How to screen crystals that contain silicon for a target bulk modulus

In this example, the question is which of 11 crystals that contain silicon has a bulk modulus of 123.9 GPa, within 4.0 GPa. We calculate the bulk modulus for one candidate at a time, using PET-OMat-S in UPET 0.3.1. From earlier calculations we already know the volume per atom of each candidate. The table lists them.

| candidate | structure | volume per atom (Å³) |
|---|---|---|
| TiNbSiGe | Cm | 16.2 |
| VSi4C5 | P3m1 | 10.7 |
| Ti3PtSi3Ge | Pm | 16.2 |
| Na2Al2SiSb | P4mm | 24.1 |
| Zr2HfNbW4Si8 | Pm | 15.6 |
| Si8SnC3 | C222 | 15.8 |
| NbWMo2Si2C2 | P3m1 | 12.9 |
| Co2Ni2SiGe | P3m1 | 11.2 |
| FeRe3Si4 | R3 | 13.3 |
| ZrFe3Mo3Si6 | Cmm2 | 14.3 |
| VPtSiGe | Pm | 15.3 |

Since earlier results for crystals that contain silicon show that a larger volume per atom mostly comes with a lower bulk modulus, the volume per atom gives us a hint about where to look.

1. Starting with VSi4C5, the calculation yields 202.8 GPa.
2. That is too high, so next is a crystal with a larger volume per atom: VPtSiGe, at 15.3 Å³. It gives 146.0 GPa.
3. The value lies above the target. A crystal with a larger volume per atom is therefore next: TiNbSiGe, whose volume per atom is 16.2 Å³. It gives 127.8 GPa.

This is the crystal we were looking for, so the search is finished.